**A target longitudinal speed of sound sought within crystals of 5 elements**

From a set of 13 crystals of 5 elements, a crystal with a longitudinal speed of sound of 3.0 km/s (tolerance 0.1 km/s) is sought. The calculations are carried out with PET-OMAD-S in UPET 0.3.1, for one candidate at a time.

Earlier calculations provide the volume per atom for every candidate, as given in the following table.

```
candidate,volume per atom (Å³)
B12Bi2SbAs3P6 (Pm),13.691
Ti4PdPt3Si3Sn (R3m),17.246
GaAg2BSeS3 (P1),18.928
MgAl3InCdS8 (R3m),19.805
ZrTi2TaSi4Ge4 (C222),15.358
Mg2Cd2P2BrCl (C2),27.240
Cu2HgPbSeS3 (P1),22.365
Al3Ga2InAs3P3 (P1),22.347
Ti4NbW2MoSi8 (Amm2),14.554
Cd3Pb9Te6Se4S2 (C2/m),28.741
BaSr2Al3Ge3H3 (R3),19.431
Sr3Zn6Sb3AsP2 (P31m),23.363
ScNbSiGeTe8 (Cm),27.241
```

In earlier results for crystals of 5 elements, those with a larger volume per atom have, for the most part, a lower longitudinal speed of sound. The selection of candidates takes this into account.

1. BaSr2Al3Ge3H3 is taken as the starting candidate, and its longitudinal speed of sound is found to be 4.7 km/s.
2. Too high, so Mg2Cd2P2BrCl is tried next, with a larger volume per atom of 27.240 Å³. Its result is 3.4 km/s.
3. That is too high, so the next candidate has a larger volume per atom: Cd3Pb9Te6Se4S2, at 28.741 Å³. It gives 3.0 km/s.

With this result inside the tolerance, the crystal sought has been found after three runs.